The task: find the strain along [110] under uniaxial stress at which the volume per atom of ErNbMo4 (F-43m) comes to 17.634 Å³, within 0.009 Å³. The runs use PBEsol in VASP. We may pick from -2, -1, 0 and +2 %. No other setting can be run.

We start at 0 %. The result is 17.669 Å³.

Here the result is too high. It is known that stretching a crystal usually gives it more volume. Following this, we try -2 %. It yields 17.607 Å³.

By a straight line through the last two points, the target lies at about -1.1 %. The run at -1 %, the nearest setting, gives 17.654 Å³.

So no available setting works. The neighbours -2 % and -1 % bracket 17.634 Å³, but both results fall outside the tolerance. -1 % is closest, with 17.654 Å³. A straight line through the two results meets the target at roughly -1.4 %.